# Crystals that contain aluminium screened by Young's modulus

The task is to find, among 10 crystals that contain aluminium, one with a Young's modulus of 82.0 GPa, within 0.6 GPa. Candidates are calculated one after another with GFN1-xTB in tblite. For each candidate, the volume per atom is available from earlier calculations:

| candidate | structure | volume per atom (Å³) |
|---|---|---|
| Al3As2P | Cm | 21.488 |
| AlGa2P3 | Imm2 | 22.096 |
| Al2GaIn3P6 | P3m1 | 24.029 |
| AlGa5As4P2 | P1 | 23.111 |
| Al5GaAs5P | Pmm2 | 21.911 |
| Al7As2P3N2 | Imm2 | 18.471 |
| Al2Ga3InP6 | Pm | 22.536 |
| AlGa2As2P | Cm | 22.713 |
| AlGaIn2P4 | P-4m2 | 23.841 |
| Al4In3As3P4 | R3m | 23.323 |

The choice is guided by earlier results for crystals that contain aluminium, in which a larger volume per atom mostly goes with a lower Young's modulus.

We start with Al4In3As3P4, which gives 58.7 GPa.

The result lies below the target, so we pick Al7As2P3N2, whose volume per atom of 18.471 Å³ is smaller. Its result is 83.8 GPa.

This is too high, so we move to a crystal with a larger volume per atom: Al3As2P, with 21.488 Å³. It gives 82.5 GPa.

That is within the tolerance, so the search ends with this crystal.